Which of 10 crystals of space group R3m that contain phosphorus has a Young's modulus of 73 GPa, within 3 GPa? The Young's modulus is calculated with PBE in VASP, one candidate at a time. Listed below is the volume per atom for each candidate, taken from earlier calculations.

| candidate | volume per atom (Å³) |
|---|---|
| AlBSbP | 19.84 |
| Al2In3As4P | 26.44 |
| Al4InAs2P3 | 22.97 |
| KScPBr | 27.15 |
| Ga5As2P3 | 21.96 |
| Al4GaAs4P | 23.02 |
| GaBSbP | 19.68 |
| Al4SbAsP2 | 23.67 |
| InBSbP | 22.35 |
| GaAlP2 | 20.87 |

The choice is guided by earlier results for crystals of space group R3m that contain phosphorus: where the volume per atom is larger, the Young's modulus is mostly lower. The first candidate is KScPBr, and its Young's modulus comes out as 45 GPa. Since the result falls short of the target, Al4SbAsP2 follows, with a smaller volume per atom of 23.67 Å³, and yields 98 GPa. That is too high, so a crystal with a larger volume per atom is next: Al2In3As4P, whose volume per atom is 26.44 Å³. It gives 78 GPa. Outcome: no crystal found. The results and the guiding rule point to a volume per atom between 26.44 Å³ and 27.15 Å³ for the wanted crystal, with 73 GPa as the aim, yet no untried candidate lies in that interval. Runs made: three runs. Closest result: 78 GPa, for Al2In3As4P.